The task is to find the thickness of a film with (110) faces at which the density of states near the Fermi level of Al4Ni3Pt (P4/mmm) reaches 0.463 states/eV per atom, within 0.010 states/eV per atom. This is answered by calculations with PBEsol in GPAW. Calculations can be carried out only at the following settings: 4.1, 6.1, 8.2 and 10.2 Å.

The search begins at 8.2 Å, where the result is 0.435 states/eV per atom. As the value falls short of the target and one point gives no direction, a second calculation is carried out at 4.1 Å. It yields 0.672 states/eV per atom. Since the results at 4.1 Å and 8.2 Å enclose the target, 6.1 Å is chosen next, between the two. The result is 0.465 states/eV per atom. This is within the tolerance, and the search ends here.